We look for the pressure that brings the lattice parameter c of Cd2SeS (P4/mmm) to 5.48 Å (tolerance 0.01 Å), using PBE+D3 in VASP. Runs are possible only at 0, 2, 4, 6 and 8 GPa.

Starting at 6 GPa, the calculation returns 5.45 Å. Because pressure usually shortens the lattice parameters, a value that is too low calls for a step toward 2 GPa. That run yields 5.53 Å. A straight line through the last two results puts the target at roughly 4.5 GPa. At 4 GPa, the nearest setting available, the value is 5.48 Å. That is within the tolerance. The search ends after three runs.